We want to find the biaxial strain in the (001) plane at which Ti3MoSi3Ge (Pm) has an in-plane stress of −1.5 GPa, give or take 0.3 GPa. The runs use PBEsol in GPAW 26.7.0. The settings available for a run are -2, -1, +1 and +2 %, and nothing in between.

To begin, we calculate at −2 %. The result is −3.1 GPa. The result so far is too low. Since more stretching needs more tensile stress, the next run moves to +1 %, which gives 1.8 GPa. A linear estimate from the last two runs suggests −1.0 %. The nearest setting on offer is −1 %, and it gives −1.7 GPa. The result falls within the tolerance, which completes the search.